Which of these 8 crystals of space group Cmcm reaches a band gap of 2.897 eV, within 0.100 eV? We find out by running PBE+D3(BJ) in CP2K on one candidate after another. For the structures, we relied on a prior relaxation with PBE. For each candidate we already know the mean atomic mass, shown in the table below.

| candidate | mean atomic mass (u) |
|---|---|
| AlF3 | 20.99 |
| AlH3 | 7.50 |
| Li2Mg | 12.73 |
| BaGe | 104.98 |
| La3Sn4 | 127.37 |
| CdSeO4 | 42.56 |
| MgAl2Cu | 35.45 |
| AlCl3 | 33.33 |

The choice is guided by earlier results for crystals of space group Cmcm, in which those with a higher mean atomic mass mostly have a smaller band gap.

The first candidate, CdSeO4, comes out at 1.673 eV. Too low, so we move to a lower mean atomic mass and try AlF3 (20.99 u), which gives 7.552 eV. A linear estimate from the last two results points to a mean atomic mass of roughly 38.07 u. The closest remaining candidate is MgAl2Cu, at 35.45 u, which gives 0.000 eV. Going by a straight line through the last two points, a mean atomic mass of about 29.90 u should hit the target. The nearest candidate left is AlCl3 (33.33 u), giving 2.873 eV. The result for AlCl3 is 2.873 eV, which meets the target of 2.897 eV, and we stop after four runs.